Which of these 9 point defects in crystals that contain tantalum comes to a defect formation energy of 4.7 eV, within 0.1 eV? Each is calculated in turn with PBE using VASP. For each candidate, the maximum shift of a host atom is already known from previous calculations:

```
candidate	crystal structure	defect	max. shift of a host atom (Å)
ZrTa5C6	P-3m1	C interstitial, cell of 37 atoms	0.38
TaNbVN3	P3m1	N vacancy (next to 3 Nb and 3 V), cell of 23 atoms	0.07
HfTa2NbC4	Cmmm	Hf vacancy, cell of 31 atoms	0.10
TaW2N3	P-6m2	H interstitial, cell of 25 atoms	0.06
Na2TaNbO6	R-3	Na-on-Nb antisite, cell of 40 atoms	0.38
TaC	I4/mmm	N interstitial, −2% biaxial strain in the (001) plane, cell of 33 atoms	0.28
TaNb5N6	Pmm2	Nb vacancy (site 1 of 3), cell of 23 atoms	0.12
ZrTaCN	R3m	N vacancy, cell of 27 atoms	0.07
ZrTa3Si2	Pmc2_1	Zr-on-Ta antisite (next to 4 Si, 7 Ta and 4 Zr), cell of 24 atoms	0.04
```

For point defects in crystals that contain tantalum, previous calculations show a trend: the maximum shift of a host atom and the defect formation energy mostly rise together. A larger maximum shift of a host atom therefore suggests a higher defect formation energy.

The calculation for the Na-on-Nb antisite in Na2TaNbO6, the first candidate, gives 13.2 eV. The last value is too high. A smaller maximum shift of a host atom points to the H interstitial in TaW2N3, at 0.06 Å, which gives 1.7 eV. The last two results, joined by a straight line, reach the target at a maximum shift of a host atom of about 0.14 Å. Next comes the Nb vacancy in TaNb5N6, the closest left at 0.12 Å, which gives 3.7 eV. Since the value falls short of the target, the N interstitial in TaC follows, with a larger maximum shift of a host atom of 0.28 Å. It yields 4.7 eV. With a value this close to the target of 4.7 eV, this crystal is the answer, found after four runs.